### Memo: which of the crystals of space group P2_1 meets the wanted band gap

I want to find which of the 12 crystals of space group P2_1 reaches a band gap of 2.188 eV, within 0.200 eV. To answer this I calculate one candidate at a time with PBE in SIESTA. I collected the mean nearest-neighbour distance of the candidates from earlier calculations in the following table.

```
candidate	mean nearest-neighbour distance (Å)
SiCO4	1.43
SiGe4Sn	2.49
YAlInN3	2.02
NiRuSi2	2.39
ScAlInN3	1.99
CaLiSiHO4	1.60
NiPtSi2	2.36
NaCaSiHO4	1.64
CoRuSi2	2.35
AlInBN3	1.75
AlGaInN3	1.97
CoNiSiGe	2.38
```

Earlier results for crystals of space group P2_1 show that those with a larger mean nearest-neighbour distance mostly have a smaller band gap. This relation guides the choice among the candidates.

The first candidate is CoNiSiGe, with a band gap of 0.000 eV. Below the target, so next comes YAlInN3, whose mean nearest-neighbour distance is smaller at 2.02 Å. It gives 1.977 eV. Since the result is below the target, I picked a crystal with a smaller mean nearest-neighbour distance: ScAlInN3, at 1.99 Å. It gives 2.386 eV. The result meets the target value 2.188 eV, so this is the crystal I was looking for.